For Ba2TiTaO6 (P4/mmm), the biaxial strain in the (100) plane is sought at which the in-plane stress equals -10.8 GPa within a tolerance of 0.9 GPa. The calculations use PBEsol in VASP 6.6.1. At settings other than -2.4, -1.2, +1.2 and +2.4 %, no runs could be done.

At -1.2 %, the first calculation yields -4.9 GPa. The current result is too high, and more stretching needs more tensile stress. This fixes the side on which the next setting is chosen. At -2.4 % the calculation gives -10.5 GPa. With this value the tolerance is met, and the search is complete.